Calculations with LDA in Quantum ESPRESSO 7.5 serve to determine the share of Mg replaced by Cd at which MgSe (zinc blende) reaches a lattice parameter a of 5.9793 Å, within 0.0050 Å. The accessible settings are limited to 0, 25, 50 and 75 %, and no intermediate values can be run.

At 0 %, the first run gives 5.8724 Å. With the first run at the end of the available range and its result too low, all remaining candidates lie on one side. 50 % is tried next and gives 5.9424 Å. From a linear estimate through the last two runs, the target lies near 76 %. The run at 75 %, the closest available, gives 5.9794 Å. That result lies within the tolerance, so the search stops here after three runs.

In order of execution, the runs discussed so far are summarized below.

```
share replaced (%),a (Å)
0,5.8724
50,5.9424
75,5.9794
```